Which of 12 crystals of space group I-4m2 has a maximum zone-centre phonon frequency without LO shift of 984 cm⁻¹, within 20 cm⁻¹? Calculations with MACE-MPA-0 in MACE are run for one candidate at a time. The starting point is the bulk modulus of each candidate, taken from earlier calculations. The table lists them.

| candidate | bulk modulus (GPa) |
|---|---|
| ErCoAgB2 | 137.6 |
| LaGa2FePt | 79.1 |
| Al3Ga4BiAs6 | 62.4 |
| In5AsP4 | 65.7 |
| Mg3Te2S | 42.3 |
| MgZn4O5 | 126.9 |
| La2ZnMo3O10 | 103.1 |
| Si2Sn | 71.1 |
| Mg2Cu3O5 | 116.5 |
| NaLu2AgO4 | 116.0 |
| YNbSiGeO8 | 192.2 |
| In5Sb2As3 | 46.4 |

Earlier work on crystals of space group I-4m2 links the bulk modulus to the maximum zone-centre phonon frequency without LO shift. Where the bulk modulus is higher, the maximum zone-centre phonon frequency without LO shift is mostly higher as well. This guides the selection. The calculation begins with ErCoAgB2 and yields 520 cm⁻¹. The value falls short of the target, so the search moves to a higher bulk modulus. The next candidate, YNbSiGeO8, has 192.2 GPa. It yields 981 cm⁻¹. With this result the sought crystal is found. The search is complete.